Among 11 crystals of two elements, the aim was to find one with a bulk modulus of 103 GPa within 9 GPa. The bulk modulus was calculated for one candidate at a time with SCAN in VASP 6.6.1. The volume per atom of each candidate, known from earlier calculations, is listed below.

```
candidate  structure  volume per atom (Å³)
CaCl2       fluorite                  24.8
MgPd       CsCl type                  15.3
LiF        rock salt                   7.8
Ge5C3          P-43m                  14.5
SnTe       rock salt                  31.9
CuPd       CsCl type                  13.0
VC         rock salt                   8.9
HfO2        P4_2/mnm                  12.3
ZrN        rock salt                  12.0
AlSb        wurtzite                  29.4
ScCu       CsCl type                  16.8
```

The choice was guided by earlier results for crystals of two elements, in which a larger volume per atom mostly went with a lower bulk modulus.

Starting with VC, we obtained 337 GPa. As the last result was too high, the search moved to a larger volume per atom and took AlSb (29.4 Å³), giving 56 GPa. According to a linear estimate, the target corresponded to a volume per atom of about 26.0 Å³. The next candidate was CaCl2 (24.8 Å³), which gave 43 GPa. Contrary to the expected trend, CaCl2 gave a value further from the target, which showed that the volume per atom was not the sole factor. The search was continued. Since the value fell short of the target, the next candidate had a smaller volume per atom. This was ScCu (16.8 Å³), which gave 106 GPa. This value agreed with the target of 103 GPa within the tolerance, and the crystal was taken as the one sought.